Tuning the mean nearest-neighbour distance of Mg2Sn (antifluorite) by changing the thickness of a film with (111) faces

Using PET-OMat-S in UPET 0.3.1, we will search for the thickness of a film with (111) faces at which the mean nearest-neighbour distance of Mg2Sn (antifluorite) comes to 2.8865 Å, allowing a deviation of 0.0010 Å. Before you choose, check which settings are available. The calculations exist only for 3.9, 7.8, 11.7 and 15.6 Å.

As a first run, we take 3.9 Å. This gives 2.8798 Å. The first run already used a setting at the end of the range, and its value came out too low. That leaves only the settings on one side of it, so the next run uses 7.8 Å. It gives 2.8866 Å. Here the result matches the target of 2.8865 Å within the tolerance, and the search ends.